At which biaxial strain in the plane normal to [001] does YN (rock salt) have a shortest interatomic distance of 2.394 Å? We accept a deviation of 0.006 Å. The calculations use PBE in the unnamed code. Only the settings -3.07, -1.87, -0.18 and 0 % can be used for the runs.

The search starts at 0 %, with a result of 2.453 Å. The value so far is too high. Since stretching a crystal usually moves its atoms apart, we move to -0.18 %. It gives 2.449 Å. A linear estimate from the last two runs gives about -2.65 %. The nearest setting available is -3.07 %. There we get 2.378 Å. From the last two runs, a straight line points to about -2.42 %. We use -1.87 %, the nearest available setting. The result is 2.407 Å. The target 2.394 Å lies between the results for -3.07 % and -1.87 %. These two settings are neighbours. Neither result is within the tolerance. The closest is -1.87 %, with 2.407 Å. A straight line between the two results reaches the target at about -2.41 %.

Here are all the runs, listed in the order in which they were done.

| strain (%) | shortest distance (Å) |
|---|---|
| 0 | 2.453 |
| -0.18 | 2.449 |
| -3.07 | 2.378 |
| -1.87 | 2.407 |